Here the goal is a maximum zone-centre phonon frequency without LO shift of 755 cm⁻¹, to within 20 cm⁻¹, and the candidates are 9 crystals of space group R3. Using PET-MAD-S 1.6 in UPET, we calculate them one at a time. From previous calculations, the candidates have these values of mean nearest-neighbour distance:

```
candidate   mean nearest-neighbour distance (Å)
Ru4SiGe3                                   2.42
Ga2In2P3F3                                 2.23
Li2WGeSe6                                  2.47
AlGa5As6                                   2.45
Cd2WGeO6                                   2.01
Si7Sn                                      2.37
Zr3Si3N8                                   1.80
Li2ZrWO6                                   1.94
Al3GaPd4                                   2.57
```

Previous results give us a rule of thumb for crystals of space group R3. When their mean nearest-neighbour distance is larger, their maximum zone-centre phonon frequency without LO shift is mostly lower, and this guides the choice.

The search begins with Si7Sn, giving 468 cm⁻¹.

That falls short of the target, which points to a smaller mean nearest-neighbour distance. The choice is Cd2WGeO6, with a mean nearest-neighbour distance of 2.01 Å, and it comes out at 754 cm⁻¹.

That matches the target of 755 cm⁻¹, so this crystal is the one the search was after.